The task is to find the strain along [010] under uniaxial stress at which Hf3SiO8 (Immm) has a mean nearest-neighbour distance of 1.9062 Å, to within 0.0005 Å. The answer is sought through PBEsol calculations in VASP 6.6.1. Calculations are available at the following settings only: -1.6, -0.8, 0, +0.8 and +1.6 %.

Starting at 0 %, one obtains 1.9092 Å.

The search has so far produced a value that is too high. Because stretching a crystal usually moves its atoms apart, it proceeds to -1.6 %, where the result is 1.9038 Å.

Drawing a straight line through the two latest results gives roughly -0.89 %. The run is made at -0.8 %, the nearest available, and returns 1.9065 Å.

The result meets the target within the tolerance, and the search stops here, after three runs.